Candidates among crystals of space group R-3m for a required volume per atom

The task is to find, among 10 crystals of space group R-3m, one whose volume per atom equals 11.320 Å³ within 0.600 Å³. Each candidate is calculated in turn with the unnamed code at the PBE level. The following table gives the mean atomic mass, already known, for every candidate.

```
candidate,mean atomic mass (u)
CdAg4Sb2,112
Ca2Pd3Ge,79
Li2MgMn3O8,24
Ni2Cu5,62
SnC,65
Ti2MnB6,24
Hg2PBr,128
Hg2AsBr,139
AgHF2,37
Mg4Cd3O7,39
```

Among crystals of space group R-3m, those with a higher mean atomic mass have mostly been found to have a larger volume per atom as well. The choice is guided accordingly.

For CdAg4Sb2, the first candidate, a volume per atom of 22.251 Å³ is calculated.

The value exceeds the target. Next, Mg4Cd3O7 is chosen for its lower mean atomic mass (39 u), and 11.301 Å³ is obtained.

The crystal looked for is thus identified, its result matching the target of 11.320 Å³.